**Target entropy at 298 K within crystals of three elements**

Using PET-OMAD-S in UPET 0.3.1, candidates from 14 crystals of three elements are calculated in turn to find an entropy at 298 K of 42.80 J/(K·mol of atoms), within 1.00 J/(K·mol of atoms).

Known mean nearest-neighbour distance of the candidates, taken from earlier calculations:

| candidate | mean nearest-neighbour distance (Å) |
|---|---|
| Hf3TiB8 (P6/mmm) | 2.01 |
| NbAlRu2 (P4/mmm) | 2.64 |
| LiTaO3 (P6_322) | 2.00 |
| Na4BrCl3 (Pm-3m) | 2.85 |
| Cs2HgO2 (I4/mmm) | 2.31 |
| Y2ZnCu (Heusler) | 3.01 |
| ZnGeO3 (R-3) | 1.90 |
| Si3SnO8 (Cmmm) | 1.81 |
| LiIn2Pt (Heusler) | 2.82 |
| Ga3Sb2As (I-4m2) | 2.56 |
| Ca2TeS (P4/mmm) | 3.00 |
| LiYSe2 (R-3m) | 2.80 |
| LaB2C2 (P4/mbm) | 1.79 |
| ZnHgSe2 (P-4m2) | 2.50 |

In crystals of three elements, mean nearest-neighbour distance is a useful guide, since earlier results mostly pair a larger mean nearest-neighbour distance with a higher entropy at 298 K. The search begins with LiIn2Pt, whose entropy at 298 K is 38.48 J/(K·mol of atoms). Since the value is too low, Ca2TeS is tried next for its larger mean nearest-neighbour distance of 3.00 Å. It gives 36.75 J/(K·mol of atoms). For Ca2TeS the value moved away from the target, against the rule of thumb. The mean nearest-neighbour distance alone does not decide, and the search continues. To raise the result, the next crystal has a larger mean nearest-neighbour distance: Y2ZnCu, at 3.01 Å. Its calculation gives 43.15 J/(K·mol of atoms). This is the crystal sought, and the search ends.